Using r2SCAN in the unnamed code, we calculate the minimum direct gap of 8 crystals of space group Cm one by one until a value of 3.45 eV, within 0.09 eV, is found.

Earlier calculations provide the volume per atom of each candidate, listed as follows.

| candidate | volume per atom (Å³) |
|---|---|
| MgZn4CdO6 | 12.5 |
| Zn2CdTe2Se | 28.5 |
| ZrTi3O8 | 12.6 |
| LuAlGa2O6 | 11.8 |
| ZrTi2Pb3O9 | 13.5 |
| SiGe8Sn | 23.6 |
| Al2SiGeO7 | 10.4 |
| Y4AlGaN6 | 15.3 |

For crystals of space group Cm, earlier results indicate that the minimum direct gap is mostly smaller where the volume per atom is larger. This trend guides the search. The first candidate is SiGe8Sn, with a calculated minimum direct gap of 0.35 eV. To raise the result, we select Al2SiGeO7, with a smaller volume per atom of 10.4 Å³. Its value is 4.55 eV. From the last two results, a linear estimate suggests a volume per atom of about 13.9 Å³. Among the remaining crystals, ZrTi2Pb3O9 (13.5 Å³) is closest, and its value is 3.07 eV. A straight line through the last two results puts the target at a volume per atom of about 12.7 Å³. Of the remaining candidates, ZrTi3O8 comes nearest (12.6 Å³), and it gives 3.42 eV. It is the crystal that was looked for, and the search ends here.